Determination of the biaxial strain in the (001) plane that sets the band gap of Mg3BN3 (P4/mmm)

The task is to find the biaxial strain in the (001) plane at which the band gap of Mg3BN3 (P4/mmm) reaches 0.487 eV, within 0.020 eV. This is determined by calculations with LDA in SIESTA. Calculations are available only at the following settings: -3, -2, -1 and 0 %.

The search starts at 0 %, with a result of 0.164 eV. Because the first run was made at an end setting and gave a value below the target, the search can continue on one side only. The next run uses −1 % and gives 0.268 eV. A straight line through the last two runs reaches the target at about −3.1 %. The nearest available setting is −3 %, which gives 0.486 eV. The result is within the tolerance, so no further runs are needed. Total: three runs.